## Finding the strain along [111] under uniaxial stress that gives Li2S (antifluorite) a chosen lattice thermal conductivity at 300 K

For Li2S (antifluorite), we search for the strain along [111] under uniaxial stress that brings the lattice thermal conductivity at 300 K to 14.57 W/(m K), allowing a deviation of 0.02 W/(m K). All runs use PBEsol in GPAW 26.7.0. Only the following settings are available for runs: -3, -2, -1 and 0 %.

The run at 0 % comes first and gives 13.78 W/(m K). An initial calculation at the limit of the range gave a value below the target. Only settings in one direction are therefore left, and −1 % follows with 14.33 W/(m K). The last step went the right way but not far enough, so we go further, to −3 %. This gives 14.61 W/(m K). The target lies between the results at −3 % and −1 %, so we try −2 %, which lies between them. It gives 14.56 W/(m K). We have reached the target of 14.57 W/(m K) within the tolerance, which ends the search.

The following table gathers each run mentioned above, arranged in the order in which it was made.

```
strain (%)  lattice thermal conductivity at 300 K (W/(m K))
0                                                     13.78
−1                                                    14.33
−3                                                    14.61
−2                                                    14.56
```